To find a volume per atom of 28.3 Å³, within 0.4 Å³, among 10 crystals of space group Fm-3m that contain chlorine, we calculate the volume per atom of single candidates in turn, with MACE-MPA-0 in MACE 0.3.16. The following table gives the mean atomic mass of all candidates, known before the search begins.

```
candidate,mean atomic mass (u)
Na2SnCl6,41.93
Cs2HfCl6,73.00
K3PCl6,36.10
K2CuSbCl6,47.62
Rb2TiCl6,47.94
Rb2MoCl6,53.29
Cs2WCl6,73.60
LiScAg2Cl6,48.03
Li6MnCl8,25.35
Tl2SnCl6,82.24
```

For crystals of space group Fm-3m that contain chlorine, earlier results suggest that mean atomic mass and volume per atom mostly rise together. A candidate with a higher mean atomic mass is therefore likely to have a larger volume per atom, and we choose accordingly.

Starting with Rb2MoCl6, we obtain 30.9 Å³. The result is above the target. We therefore try Na2SnCl6, with a lower mean atomic mass of 41.93 u, and obtain 27.7 Å³. The last two results, joined by a straight line, reach the target at a mean atomic mass of roughly 44.06 u. K2CuSbCl6, with 47.62 u, is the nearest candidate left, and its result is 28.1 Å³. The search is finished, since this crystal comes close enough to 28.3 Å³. It took three runs.